Our target is a mean nearest-neighbour distance of 2.30 Å, with a tolerance of 0.02 Å, somewhere among 15 crystals that contain iron. We calculate the candidates one by one with PBEsol in the unnamed code. The table below lists the mean atomic mass of each candidate, which is already known.

```
candidate           mean atomic mass (u)
FeTeSe (Pmn2_1)                    87.47
MnFe2Co8Pt (Pmm2)                  69.43
Fe2SeS (P-6m2)                     55.68
FeCu3Se2S2 (P-42m)                 58.57
FeSbO4 (Cmmm)                      40.27
FeCo5 (P-6m2)                      58.42
Fe7Ni3Rh4 (Pm)                     69.90
Fe3Ni (Cu3Au type)                 56.56
FeNi (C2)                          57.27
Fe3Co (P4/mmm)                     56.62
Fe3Ni4Pt (I4/mmm)                  74.67
LuScFe4O8 (C2/m)                   40.81
Fe3CoNiPd (Amm2)                   65.26
Sr2TiFeO6 (P4/mmm)                 37.49
FePd3B4 (Pm)                       52.29
```

Among crystals that contain iron, a higher mean atomic mass has mostly gone with a larger mean nearest-neighbour distance in earlier results, and the search uses this to choose the next candidate.

First up is Fe7Ni3Rh4, with a result of 2.50 Å. The target lies below this result, so the search continues with Fe3Co, which has a lower mean atomic mass of 56.62 u. It yields 2.43 Å. Since the value is too high, we pick FePd3B4, whose mean atomic mass is lower at 52.29 u. The calculation gives 2.00 Å. Drawing a straight line through the last two results, we expect the target near a mean atomic mass of 55.31 u. The closest remaining candidate is Fe2SeS at 55.68 u, which gives 2.31 Å. That is close enough: Fe2SeS gives 2.31 Å. The search took four runs.